Sr2CuWO6 (I4/m): density against biaxial strain in the (100) plane

Aim: find the biaxial strain in the (100) plane at which Sr2CuWO6 (I4/m) has a density of 6.818 g/cm³, within 0.010 g/cm³. Method: PBEsol, run in CP2K 2026.2. The choice is restricted to -1.5, -0.75, 0, +0.75 and +1.5 %.

Starting at +0.75 %, the value comes out at 6.885 g/cm³.

So far the result is too high. It is known that stretching a crystal usually lowers its density. The search therefore moves to +1.5 %, which gives 6.820 g/cm³.

That meets the target of 6.818 g/cm³ within the tolerance, so no further runs are needed.